Which of 12 crystals of space group P3m1 has a mean nearest-neighbour distance of 2.100 Å, within 0.020 Å? To answer this, SevenNet-l3i5 calculations are run in SevenNet on one candidate after another. The following table gives the mean atomic mass of each candidate, which is known beforehand.

| candidate | mean atomic mass (u) |
|---|---|
| Al3CoNiRu | 49.9 |
| TaVWC3 | 75.3 |
| ZrTaC | 94.7 |
| Mg4Te3Se | 69.9 |
| TaWMoP3 | 92.3 |
| ZnHgSeS | 94.3 |
| La2YAlO6 | 49.0 |
| Ti2VCN2 | 31.1 |
| ScIn3N4 | 55.7 |
| ScAlN2 | 25.0 |
| Si7Ge4PbC4 | 46.4 |
| Si3Ge4Sn2C | 62.4 |

Earlier results for crystals of space group P3m1 indicate that a higher mean atomic mass mostly goes together with a larger mean nearest-neighbour distance. The choice of candidates was based on this.

As a starting point, ZrTaC is calculated, giving a mean nearest-neighbour distance of 2.227 Å. Since the result lies above the target, the next candidate should have a lower mean atomic mass. This is TaVWC3, with 75.3 u, and its calculation gives 2.135 Å. The last two results define a straight line that reaches the target at a mean atomic mass of about 67.9 u. Of the candidates not yet calculated, Mg4Te3Se (69.9 u) is closest, and its result is 2.730 Å. Against the rule of thumb, Mg4Te3Se lies further from the target than the previous candidate. Evidently the mean atomic mass is not all that counts, and further candidates are considered. Since the result lies above the target, the next candidate should have a lower mean atomic mass. This is ScAlN2, with 25.0 u, and its calculation gives 1.947 Å. A linear estimate from the two most recent results places the target near a mean atomic mass of 33.8 u. Among the crystals left, Ti2VCN2, with 31.1 u, is closest and yields 2.103 Å. With 2.103 Å, Ti2VCN2 meets the target of 2.100 Å, and the search ends after five runs.